**Selection of a crystal by Fermi velocity from crystals of space group R3m that contain nitrogen**

Among 11 crystals of space group R3m that contain nitrogen, one with a Fermi velocity of 4.5 ×10⁵ m/s, within 0.2 ×10⁵ m/s, was sought. Candidates were calculated one after another with PBE in FLEUR. Structure relaxation had been done earlier with PBEsol.

Known values of the mean atomic mass for the candidates were as follows.

| candidate | mean atomic mass (u) |
|---|---|
| ZrCrCN | 42 |
| B2SbN | 39 |
| HfCrCN | 64 |
| TaWCN | 98 |
| HfWCN | 97 |
| HfTaCN | 96 |
| TaNbCN | 75 |
| ZrHfN2 | 74 |
| TaVCN | 64 |
| HfTiCN | 63 |
| NbCrCN | 43 |

Earlier data on crystals of space group R3m that contain nitrogen linked a higher mean atomic mass with a higher Fermi velocity in most cases. This relation, limited to crystals of space group R3m that contain nitrogen, directed the search.

The first calculation, for TaNbCN, returned 7.8 ×10⁵ m/s. Too high. A lower mean atomic mass was sought, and B2SbN, at 39 u, gave 4.6 ×10⁵ m/s. With this result inside the tolerance, the crystal was identified and no further candidates were examined. The search used two runs.